I went looking among 11 crystals that contain molybdenum for one with a minimum direct gap of 1.39 eV (tolerance 0.02 eV), running VASP with LAK on one candidate after another. All structures had been relaxed with rev-vdW-DF2 first, and I used them as they were.

These are the candidates, each with its known mean atomic mass:

| candidate | structure | mean atomic mass (u) |
|---|---|---|
| WMo3Te8 | Pmm2 | 124 |
| WMoSeS3 | R3m | 76 |
| WMoO6 | Amm2 | 47 |
| Mo2Te3Se | P3m1 | 109 |
| W3MoTe8 | P-6m2 | 139 |
| W3MoSe8 | Pmm2 | 107 |
| WMoO6 | Pm | 47 |
| WMoTe4 | P-3m1 | 132 |
| MoSnS4 | P-6m2 | 57 |
| W3MoSe8 | P-6m2 | 107 |
| MoTe2 | R3m | 117 |

Among crystals that contain molybdenum, a higher mean atomic mass has mostly gone with a smaller minimum direct gap in earlier results. I let that steer which candidate to try.

The first crystal I calculated was Mo2Te3Se, which gave 0.86 eV. That was too low. I tried WMoSeS3 next, with a mean atomic mass of 76 u, which is lower, and found 1.13 eV. As the last result was too low, the search moved to a lower mean atomic mass and took MoSnS4 (57 u), giving 1.24 eV. Too low. Next I took WMoO6 (Amm2), whose mean atomic mass is lower (47 u), and got 1.38 eV. So this is the crystal I was looking for, and I stopped after four runs.